Using VASP 6.6.1 with rVV10, the search determines the biaxial strain in the (001) plane at which the density of Ge2SnPbSe4 (Pm) equals 5.899 g/cm³, within a tolerance of 0.009 g/cm³. No runs can be made between the listed settings, which are 0, +0.75, +1.5 and +2.25 %.

The initial run is made at 0 % and returns 5.968 g/cm³. The value obtained so far is too high. Because stretching a crystal usually lowers its density, the search moves to +1.5 %, which gives 5.841 g/cm³. The linear estimate from the last two runs is about +0.81 %. Taking the nearest available setting, +0.75 %, the calculation gives 5.904 g/cm³. The result is within the tolerance, so the workflow accepts it and stops the search.